### The strain along [100] under uniaxial stress required for a given mean nearest-neighbour distance of Sc5In2N7 (Immm)

The aim is to establish the strain along [100] under uniaxial stress for which the mean nearest-neighbour distance of Sc5In2N7 (Immm) lies within 0.001 Å of 2.210 Å. To this end, runs at several settings were made with PET-OMAD-S in UPET 0.3.1. The available settings are restricted to -2.4, -1.6, -0.8 and 0 %, and no intermediate values can be computed.

At 0 %, the starting point, the result is 2.226 Å. The next run uses −0.8 % and gives 2.221 Å. This setting was chosen because the value so far was too high, and stretching a crystal usually moves its atoms apart. According to a straight line through the last two points, the target lies at about −2.56 %. Of the available settings, −2.4 % is nearest. It yields 2.210 Å. The result is thus close enough to the target, and the search is complete after three runs.